Using r2SCAN in the unnamed code, we look for the isotropic strain that brings the shortest interatomic distance of Zr (hcp) to 3.261 Å, with a tolerance of 0.003 Å. The available settings are limited to 0, +0.5, +1, +1.5, +2, +2.5 and +3 %.

At 0 %, the first calculation yields 3.187 Å. Our current value is too low, and stretching the lattice lengthens the bonds. The search therefore moves to +1.5 %, which gives 3.235 Å. From a straight line through the previous two runs, the estimate is about +2.31 %. The next run is at +2.5 %, as near to it as we can get, giving 3.267 Å. Since the runs at +1.5 % and +2.5 % bracket the target, the next run is at +2 %, in between. The result is 3.251 Å. No setting reaches the target. The settings +2 % and +2.5 % are neighbours, and the target of 3.261 Å lies between their results, but neither result is within the tolerance. The closer one is +2.5 %, with 3.267 Å. A straight line between the two results would reach the target at about +2.31 %.